### Screening crystals of two elements for a wanted maximum zone-centre phonon frequency without LO shift

Out of 9 crystals of two elements, which one has a maximum zone-centre phonon frequency without LO shift of 126.6 cm⁻¹, to within 20.0 cm⁻¹? I calculated the candidates one by one with PBE+D3 in SIESTA 5.4.2. The volume per atom values below come from earlier calculations, one for each candidate.

```
candidate     structure  volume per atom (Å³)
ZnO         zinc blende                 12.15
Li2O       antifluorite                  8.10
InSe                R3m                 30.66
SnO2             rutile                 12.69
NaI           rock salt                 32.86
GaAs        zinc blende                 23.82
Bi2Se3             R-3m                 29.31
GaN            wurtzite                 11.70
Lu2O3             P-3m1                 12.86
```

Among crystals of two elements, the earlier results show a trend: a larger volume per atom mostly comes with a lower maximum zone-centre phonon frequency without LO shift. This tells us where to look.

For the first calculation I took SnO2. The result is 720.9 cm⁻¹. The value is above the target. A crystal with a larger volume per atom is needed, so I took NaI (volume per atom of 32.86 Å³), and it gives 124.7 cm⁻¹. This crystal matches the target within tolerance, which ends the search.